In this example we search 13 elemental crystals for a basal-plane product of resistivity and mean free path of 16.73 ×10⁻¹⁶ Ω m², allowing 0.40 ×10⁻¹⁶ Ω m², and we calculate the basal-plane product of resistivity and mean free path of one candidate at a time with r2SCAN in the unnamed code.

Earlier calculations provide the volume per atom for each of the candidates, and we collect these values in the table that follows.

| candidate | volume per atom (Å³) |
|---|---|
| Pd (R-3m) | 14.96 |
| Pt (I4/mmm) | 15.48 |
| Cu (P6_3/mmc) | 11.45 |
| Al (hcp) | 16.03 |
| Cd (P6_3/mmc) | 21.80 |
| Ru (R-3m) | 13.53 |
| Au (I4/mmm) | 17.54 |
| W (P6/mmm) | 16.29 |
| Cu (hcp) | 11.45 |
| Ir (hcp) | 14.26 |
| Zr (hcp) | 23.50 |
| Ti (hcp) | 17.30 |
| Au (P6_3/mmc) | 17.55 |

Our choice is guided by earlier results for elemental crystals, in which a larger volume per atom mostly went along with a larger basal-plane product of resistivity and mean free path.

For the first candidate, Ti, the basal-plane product of resistivity and mean free path comes to 12.97 ×10⁻¹⁶ Ω m². Since the value is too low, the search turns to a larger volume per atom, choosing Cd (21.80 Å³). It gives 11.55 ×10⁻¹⁶ Ω m². The result for Cd moved away from the target, against the rule of thumb, so the volume per atom is evidently not all that counts. We nevertheless continue the search. As the last result is too low, we pick Zr, whose volume per atom of 23.50 Å³ is larger, and find 16.73 ×10⁻¹⁶ Ω m². Since this is within the tolerance of the target, this crystal is the one we were looking for.